**Finding the shear strain between [100] and [001] at which HfCrN (Cmmm) reaches a target mean nearest-neighbour distance**

Target: a mean nearest-neighbour distance of 2.039 Å ± 0.001 Å for HfCrN (Cmmm). Runs with PET-OMat-S in UPET 0.3.1 vary the shear strain between [100] and [001] until the target is met. Runs are possible only at 0, +1.12, +2.25 and +3.38 %.

The first run, at 0 %, gives 2.051 Å.

The first run sits at an end of the available range, and its value is too high. This leaves settings on one side only. The next run uses +2.25 % and gives 2.039 Å. The value falls within the tolerance. No further run is needed.